The task: find one of 11 crystals of three elements whose volume per atom is 10.547 Å³, within 0.300 Å³. We calculate candidates one by one with PBEsol in the unnamed code. For all candidates the mean atomic mass is known in advance. Here it is:

```
candidate,structure,mean atomic mass (u)
Ag3Au3Sn2,R-3m,144
V2NiO6,P-1,29
Sc2PtIr,P4/mmm,119
Ti4C3O,Cmmm,30
Ti4C3N,Pm-3m,30
Ni3SO6,R3,30
Nb2CN,Pmmn,53
HfInN2,P4/mmm,80
Ba2Cu3O5,Cmmm,55
GaInF6,R-3,37
TaSbO5,I4mm,55
```

The choice follows a trend from earlier results for crystals of three elements: a higher mean atomic mass mostly comes with a larger volume per atom.

The first candidate is HfInN2. Its volume per atom comes out as 12.282 Å³. This is too high. So we pick a crystal with a lower mean atomic mass: Ba2Cu3O5, with 55 u. It gives 14.615 Å³. The result for Ba2Cu3O5 moves away from the target. This goes against the rule of thumb. So the mean atomic mass is not all that counts. The search goes on. We need a lower value, so we move to a lower mean atomic mass. V2NiO6 has 29 u and gives 10.487 Å³. This is within the tolerance of the target, and the search stops after three runs.